## Matching the volume per atom of Sb (Pm-3m) to a target through the pressure

Using VASP 6.6.1 and r2SCAN+rVV10, we sought the pressure at which the volume per atom of Sb (Pm-3m) comes to 28.617 Å³, with a tolerance of 0.030 Å³. Runs are available only at 0, 0.5, 1 and 1.5 GPa.

A first calculation at 0 GPa yields 29.084 Å³. 0.5 GPa is run next, because the value is too high and pressure lowers the volume per atom. It gives 28.845 Å³. A linear estimate from the last two runs puts the target at about 0.98 GPa, so we run the closest setting, 1 GPa, and get 28.621 Å³. This lies close enough to the target of 28.617 Å³, and the search is complete after three runs.

The full sequence of runs is given below.

```json
[
  {"pressure (GPa)": 0, "volume per atom (Å³)": 29.084},
  {"pressure (GPa)": 0.5, "volume per atom (Å³)": 28.845},
  {"pressure (GPa)": 1, "volume per atom (Å³)": 28.621}
]
```